At which share of Si replaced by Sn does the volume per atom of Si3Ge5 (P-43m) reach 23.529 Å³, within 0.300 Å³? Calculations with r2SCAN in VASP 6.6.1 answer this. Runs are available only at 0, 33.3, 66.7 and 100 %.

At 66.7 %, the starting value is 25.254 Å³.

The value is too high. With only one point, the direction is unclear, so we try 0 %, which gives 21.661 Å³.

A linear estimate from the last two runs puts the target at about 35 %, so we run the closest setting, 33.3 %, and get 23.394 Å³.

That matches 23.529 Å³ within tolerance, so the search stops here, after three runs.

Every run, listed in the order it was made:

\begin{tabular}{lr}
\hline
share replaced (\%) & volume per atom (Å³) \\
\hline
66.7 & 25.254 \\
0 & 21.661 \\
33.3 & 23.394 \\
\hline
\end{tabular}